Finding the pressure at which Cr2Al (I4/mmm) reaches a wanted lattice parameter c

Question: for which pressure is the lattice parameter c of Cr2Al (I4/mmm) equal to 8.60 Å, within 0.01 Å? I settle it with calculations at the HSEsol level in the unnamed plane-wave code. The settings available to me are 0, 2, 4 and 6 GPa, and nothing in between.

My first calculation is at 0 GPa, and the result is 8.63 Å. 4 GPa is the next setting I try, because the value is too high and pressure usually shortens the lattice parameters. It yields 8.56 Å. I draw a straight line through the last two results. It meets the target near 1.7 GPa, so I run at 2 GPa, the closest setting, and get 8.60 Å. That is close enough to the target of 8.60 Å, and I stop.